Biaxial strain in the (0001) plane required for a target minimum direct gap in Ga2In2Se3S (P3m1)

This record addresses the following question: at which biaxial strain in the (0001) plane does the minimum direct gap of Ga2In2Se3S (P3m1) reach 0.853 eV, within 0.030 eV? The answer is determined by calculations with optB88-vdW in VASP 6.6.1. Structural relaxation was carried out separately, with PBE+D3(BJ), before the properties were computed. The search is restricted to the computed settings, namely -3, -2, -1 and 0 %.

The first run, at 0 %, gives 0.514 eV.

A value that is too low at the outermost setting leaves only one direction open. This was the outcome of the first run, and the search continued with -2 %, which gave 0.853 eV.

The result is close enough to 0.853 eV, so no further runs are needed. The search took two runs.